## Control of minimum direct gap in GaAlN2 (P3m1) by biaxial strain in the (11-20) plane

We determine, with PBEsol calculations in VASP, the biaxial strain in the (11-20) plane that brings the minimum direct gap of GaAlN2 (P3m1) to 2.463 eV within 0.020 eV. The available settings are limited to -1, 0, +1 and +2 %.

A first calculation at -1 % gives 2.907 eV.
Settings on only one side remain after the first run, at an extreme setting, returned a value that is too high. Running +1 % next gives 2.653 eV.
Drawing a straight line through the last two results gives about +2.5 % for the target. We use +2 %, the nearest available setting, and obtain 2.460 eV.
This run is within the tolerance, and the search concludes after three runs.